Screening crystals of space group P-62m for a target bulk modulus

Suppose a bulk modulus of 188.2 GPa is required, within 9.0 GPa. Which of 13 crystals of space group P-62m provides it? We calculate candidates one at a time, using UPET with PET-OMat-S.

From earlier calculations we already have the mean nearest-neighbour distance for every candidate:

```
candidate    mean nearest-neighbour distance (Å)
VPtSi                                       2.45
NbRuB                                       2.37
VIrSi                                       2.45
Li6CoPb2                                    2.78
VPdSi                                       2.48
SrLiP                                       2.90
VNiSi                                       2.36
TaW2N3                                      2.21
Zr3Ti3SiGe2                                 2.69
Co9Rh2Ir                                    2.49
Lu3Sc5Se                                    3.04
ZrHfAl2Fe2                                  2.57
YMgPt                                       2.85
```

Earlier results for crystals of space group P-62m show that those with a larger mean nearest-neighbour distance mostly have a lower bulk modulus. This guides the choice of the next candidate.

The first candidate is Li6CoPb2, whose bulk modulus comes out as 32.9 GPa.

Too low, then. Next is VNiSi, whose mean nearest-neighbour distance of 2.36 Å is smaller, and it yields 186.7 GPa.

That result matches the target of 188.2 GPa, and the search stops after two runs.